The mean nearest-neighbour distance of Mg2SiO4 (spinel) depends on the strain along [110] under uniaxial stress. Runs with MACE-MPA-0+D3(BJ) in MACE 0.3.16 are used to find where it comes to 1.783 Å, within 0.001 Å. Runs can only be done at -2.4, -1.6, -0.8 and 0 %. Nothing in between is available.

A first run at 0 % gives a value of 1.789 Å. We know that stretching a crystal usually moves its atoms apart. With the value so far too high, the next setting to try is -0.8 %. It gives 1.786 Å.

From a linear estimate through the last two points, the target lies near -1.60 %. The closest available setting, -1.6 %, yields 1.783 Å. That is close enough to the target of 1.783 Å, so the search stops here after three runs.

The table lists all runs described above, in the order in which they were made.

| strain (%) | mean nearest-neighbour distance (Å) |
|---|---|
| 0 | 1.789 |
| -0.8 | 1.786 |
| -1.6 | 1.783 |